### Finding a crystal with a chosen density of states near the Fermi level among crystals that contain ruthenium

Aim: a crystal among 9 crystals that contain ruthenium with a density of states near the Fermi level of 1.58 states/eV per atom, within 0.02 states/eV per atom. Method: PBEsol in Quantum ESPRESSO 7.5, one candidate at a time. The crystal structures were relaxed beforehand with PBE. The mean atomic mass is already known for each candidate:

| candidate | structure | mean atomic mass (u) |
|---|---|---|
| Cu6PdRuN2 | P4/mmm | 62 |
| Ni2Ru2SiGe | P-6m2 | 70 |
| CoNiRuSi6 | I4mm | 43 |
| RuBiO3 | R3c | 72 |
| CoPtRuSi6 | Imm2 | 58 |
| NiPtRu2 | Cmmm | 114 |
| Ni3RuSi4 | Pm | 49 |
| RuWN2 | P3m1 | 78 |
| Al3Ni3Ru2 | Pmm2 | 57 |

I guide the choice by a trend seen in earlier results for crystals that contain ruthenium: those with a higher mean atomic mass mostly have a higher density of states near the Fermi level. The first candidate is Ni3RuSi4, which gives 0.23 states/eV per atom. The last value is too low. I continue with NiPtRu2, whose mean atomic mass of 114 u is higher, and get 1.58 states/eV per atom. With this crystal the target is met, and I end the search after two runs.